Here the goal is a minimum direct gap of 2.271 eV for WMoO4 (P-6m2), to within 0.010 eV, by adjusting the biaxial strain in the (0001) plane. I did the calculations with HSE06@PBE in GPAW 26.7.0. For the structures I used PBE+D3(BJ) relaxations done in advance, with a different method from the one used here. Runs are only possible at -3, -2, -1 and 0 %, so I'll stick to those.

At 0 % the first calculation gives 2.059 eV. A run at one limit of the range gave a value that is too low. The search can only move inward from there. Next comes -2 %, with a result of 2.196 eV. From a linear estimate on the last two runs, the target should be at about -3.1 %. I went with -3 %, the nearest option, and it gives 2.278 eV. That falls inside the tolerance, and the search took three runs in total.